Selecting a crystal by density from crystals of two elements

I searched 11 crystals of two elements for a density of 14.078 g/cm³ within 0.400 g/cm³. The density of each candidate was computed individually with LDA in Quantum ESPRESSO.

The mean atomic mass of each candidate is already known and is listed below.

```
candidate    structure  mean atomic mass (u)
PdAs2             C2/c                 85.42
Fe2Ni        CdI2 type                 56.79
TiMn2         P6_3/mmc                 52.58
SiO2             I-42d                 20.03
LaI3               R-3                129.90
MoSe2         P6_3/mmc                 84.63
W2N               R-3m                127.23
MgSe       zinc blende                 51.64
NiS          NiAs type                 45.38
AlRu         CsCl type                 64.03
MnAu         CsCl type                125.95
```

For crystals of two elements, earlier results indicate that the density is mostly higher where the mean atomic mass is higher. I chose the candidates accordingly.

I began with NiS, which gave 6.066 g/cm³. To bring the value up, I chose MnAu, whose mean atomic mass is higher at 125.95 u. Its result was 13.917 g/cm³. That places the crystal within the tolerance, and the search among the candidates ended there.